### Screening crystals that contain indium by maximum zone-centre phonon frequency without LO shift

Among 13 crystals that contain indium, we want one whose maximum zone-centre phonon frequency without LO shift is 649.45 cm⁻¹, within 20.00 cm⁻¹. The maximum zone-centre phonon frequency without LO shift comes from rSCAN calculations in VASP, one crystal at a time. We already know the mean atomic mass of all candidates. The table gives it.

```
candidate    structure  mean atomic mass (u)
InSb       zinc blende                 118.3
InAs       zinc blende                  94.9
InN        zinc blende                  64.4
GaInP2            P3m1                  61.6
GaInAs2          P-4m2                  83.6
InN          rock salt                  64.4
InAs          wurtzite                  94.9
InP           wurtzite                  72.9
InBP2            P-4m2                  46.9
GaInSb2          P-4m2                 107.0
InP        zinc blende                  72.9
In2AsP           P-4m2                  83.9
GaInN2           P-4m2                  53.1
```

For crystals that contain indium, earlier results show that a higher mean atomic mass mostly goes with a lower maximum zone-centre phonon frequency without LO shift. We use this to pick the next candidate. For GaInSb2, the first candidate, the maximum zone-centre phonon frequency without LO shift is 215.03 cm⁻¹. The result is too low. Next comes a crystal with a lower mean atomic mass. We take InBP2 (46.9 u) and get 645.98 cm⁻¹. So this crystal is the one we wanted. We stop.